# Matching a target density among crystals of two elements

The aim is to find, among 12 crystals of two elements, one with a density of 7.2 g/cm³, give or take 0.4 g/cm³. Candidates are calculated one by one with PBE0 in VASP. Each candidate's mean atomic mass is already available. Here they are.

```
candidate           mean atomic mass (u)
CdS (zinc blende)                     72
InSb3 (Cu3Au type)                   120
CsI (CsCl type)                      130
SiS2 (Ibam)                           31
KCl (zinc blende)                     37
PtSe (WC type)                       137
InPd (rock salt)                     111
CsI (P6_3/mmc)                       130
HgSe (zinc blende)                   140
CdSe (NiAs type)                      96
PtSe (rock salt)                     137
InSb3 (Fm-3m)                        120
```

For crystals of two elements, earlier data suggest the mean atomic mass and the density mostly rise together: a higher mean atomic mass usually means a higher density. This steers the search.

For the first candidate, PtSe (rock salt), the calculated density is 12.7 g/cm³. The result is above the target. Moving to a lower mean atomic mass, we try CdS (72 u), which gives 4.7 g/cm³. The last two results, taken on a straight line, suggest a mean atomic mass of roughly 92 u. Nearest to that among the rest is CdSe (96 u), giving 6.8 g/cm³. This is the crystal we were looking for, found after three runs.